Among 9 crystals of space group R3 that contain nitrogen, one with an elastic constant C11 of 188.54 GPa, within 6.00 GPa, is sought. Each candidate gets a separate SevenNet-l3i5 calculation in SevenNet.

The formation energy of every candidate is known from earlier calculations:

| candidate | formation energy (eV/atom) |
|---|---|
| Si3Pb3N8 | 0.233 |
| Si3Ge3N8 | -0.518 |
| Sc2AlN3 | -1.572 |
| Zr3Si3N8 | -1.111 |
| GaIn5N6 | -0.030 |
| ScAl5N6 | -1.463 |
| ScIn5N6 | -0.222 |
| Al5GaN6 | -1.296 |
| Hf3Si3N8 | -1.201 |

For crystals of space group R3 that contain nitrogen, earlier results show formation energy and elastic constant C11 mostly moving in opposite directions. A higher formation energy therefore points to a lower elastic constant C11.

First calculated is GaIn5N6: 210.06 GPa. Since the result lies above the target, Si3Pb3N8 comes next, with a higher formation energy of 0.233 eV/atom. Its value is 187.30 GPa. This is the crystal the search was looking for.